Which of 13 crystals of space group R3 has a volume per atom of 15.03 Å³, within 0.40 Å³? We calculated the volume per atom for one candidate at a time with PBEsol in VASP. The mean atomic mass is already known for each candidate:

\begin{tabular}{lr}
\hline
candidate & mean atomic mass (u) \\
\hline
LaAl2Ga5O12 & 36.7 \\
Zr3Ge3N8 & 43.1 \\
AlGaBi2O6 & 61.1 \\
Au6AsPS6 & 105.7 \\
InAu4Sb & 170.7 \\
Zn2Cd2GeSn3O12 & 48.8 \\
Ti2AlCuO6 & 28.2 \\
Li7SbO6 & 19.0 \\
Ge3Sn3N8 & 49.0 \\
AlNiBi2O6 & 60.0 \\
Ru4Ge3Sn & 92.6 \\
In3AsO6 & 51.5 \\
Al5GaN6 & 24.1 \\
\hline
\end{tabular}

Going by earlier results for crystals of space group R3, candidates with a higher mean atomic mass should mostly have a larger volume per atom, so the choice is made on that basis.

The search starts with Zn2Cd2GeSn3O12, giving 11.80 Å³. Since the value falls short, we chose Ru4Ge3Sn, with a higher mean atomic mass of 92.6 u, and obtained 14.84 Å³. Ru4Ge3Sn gives 14.84 Å³, close enough to 15.03 Å³.